Basal-plane phonon-limited resistivity at 300 K as a selection criterion within crystals of space group I4/mmm

We searched 10 crystals of space group I4/mmm for one with a basal-plane phonon-limited resistivity at 300 K of 14 μΩ cm, to within 1 μΩ cm. Candidates were calculated one after the other with PBEsol in the unnamed plane-wave code. The following table lists the Drude plasma energy of each candidate, taken from earlier calculations.

| candidate | Drude plasma energy (eV) |
|---|---|
| Ag3Pd | 7.3 |
| CaAg2Ge2 | 5.5 |
| HfTi2N3 | 6.7 |
| Al4Pt | 7.4 |
| BaRu2P2 | 3.4 |
| LaNi2Si2 | 4.6 |
| BaRh2P2 | 4.3 |
| AgPt2 | 6.0 |
| CuPt2 | 6.6 |
| PdPt3 | 7.0 |

In earlier results for crystals of space group I4/mmm, the Drude plasma energy and the basal-plane phonon-limited resistivity at 300 K mostly move in opposite directions, so that a higher Drude plasma energy goes with a lower basal-plane phonon-limited resistivity at 300 K. We use this to pick candidates.

For the first candidate, PdPt3, the calculation yields a basal-plane phonon-limited resistivity at 300 K of 10 μΩ cm.

Too low a value calls for a lower Drude plasma energy. The next candidate is CuPt2, at 6.6 eV, and it gives 10 μΩ cm.

The value lies below the target. A crystal with a lower Drude plasma energy is therefore next: AgPt2, whose Drude plasma energy is 6.0 eV. It gives 13 μΩ cm.

The search is complete: this is the crystal being looked for.